We want to find the strain along [100] under uniaxial stress at which Ga2PN (P-4m2) has a volume per atom of 15.58 Å³, within 0.02 Å³. The runs are done with optB88-vdW in VASP 6.6.1. Keep in mind that calculations are available only at -3.6, -2.4, -1.2 and 0 %, so the answer has to be one of these settings.

The calculation at 0 % comes out at 15.90 Å³.

So far the result is too high. Recall that stretching a crystal usually gives it more volume. Following that, we try −2.4 % next and obtain 15.69 Å³.

The linear estimate through the last two runs is about −3.7 %. At −3.6 %, the nearest setting available, the result is 15.58 Å³.

The target is met within the tolerance, and the search is complete.